### Matching a wanted density among crystals that contain gold

Here the question is which crystal among 13 crystals that contain gold reaches a density of 14.09 g/cm³, within 0.10 g/cm³. We calculate the density candidate by candidate with r2SCAN in VASP 6.6.1. To guide the choice, the table below lists the mean atomic mass of each candidate, which is already known.

\begin{tabular}{lr}
\hline
candidate & mean atomic mass (u) \\
\hline
Cu3Au4PdSn4 (C2/m) & 129.98 \\
AuPd2Bi (Heusler) & 154.70 \\
AgAuO (P4/mmm) & 106.95 \\
Cu2AuSn (Heusler) & 110.69 \\
Cu2AuSn3 (P6\_3/mmc) & 113.37 \\
LiAuSn2 (P-3m1) & 110.33 \\
Ag2AuSn (P-6m2) & 132.85 \\
NiAuSn2 (P3m1) & 123.27 \\
Ba2AuSbS4 (Pmmm) & 90.20 \\
In5Ag4Au2Sn (Cm) & 126.52 \\
AuF (I4\_1/amd) & 107.98 \\
Mg4Au3Rh (Im-3m) & 98.88 \\
In2AuSb3 (P-3m1) & 131.98 \\
\hline
\end{tabular}

Since earlier results for crystals that contain gold show that those with a higher mean atomic mass mostly have a higher density, we let the mean atomic mass guide our choice.

1. The calculation for Ag2AuSn, our first candidate, yields 11.30 g/cm³.
2. That falls short of the target, so we move to AuPd2Bi, which has a higher mean atomic mass of 154.70 u. The calculation gives 14.08 g/cm³.

With this result the search is over, because this crystal is the one being sought.